We want the volume per atom of Zn4SeS3 (P3m1) to come to 20.89 Å³, give or take 0.01 Å³, by changing the biaxial strain in the (11-20) plane. Each run is a calculation with Stillinger-Weber in LAMMPS 22 Jul 2025. Only the following settings are available for runs: 0, +0.5, +1 and +1.5 %.

Starting at 0 %, we find 20.60 Å³. The value so far is too low. Since stretching a crystal usually gives it more volume, the next setting should be +1 %. The run at +1 % gives 20.79 Å³. If the value changes linearly, the target lies at about +1.53 %. So we take +1.5 %, the nearest setting, and find 20.89 Å³. Since this is within the tolerance, the search is finished after three runs.

The runs discussed so far are summarised below, in the sequence in which they were performed.

```
strain (%)  volume per atom (Å³)
0                          20.60
1                          20.79
1.5                        20.89
```